To find out which thickness of a film with (11-20) faces gives ZnSiN2 (P3m1) a band gap of 1.05 eV, within 0.01 eV, we carry out a series of PBE calculations in VASP 6.6.1. Calculations are available only at the following settings: 4.6, 7.7, 10.7 and 13.8 Å.

We begin at 10.7 Å and obtain 0.93 eV.

This is too low, and from one run alone we cannot tell which way to go. A second run at 13.8 Å gives 0.85 eV.

That moved away from the target. The next run is therefore on the other side, at 4.6 Å, and gives 1.12 eV.

The target lies between the results at 4.6 Å and 10.7 Å, so we try 7.7 Å, which lies between them. It gives 1.05 eV.

Since this agrees with 1.05 eV within the tolerance, the search is complete after four runs.